The aim is to find the biaxial strain in its plane at which PbO (single layer) has an electron affinity of 1.95 eV to within 0.01 eV, using PBE in VASP 6.6.1. Calculations can only be run at the following settings: -2, -1, 0, +1 and +2 %.

We started at 0 %, which gives 2.02 eV.

That is too high, and one run does not show which way to go, so we tried -2 % next, which gives 1.95 eV. That falls within the tolerance, which ends the search after two runs.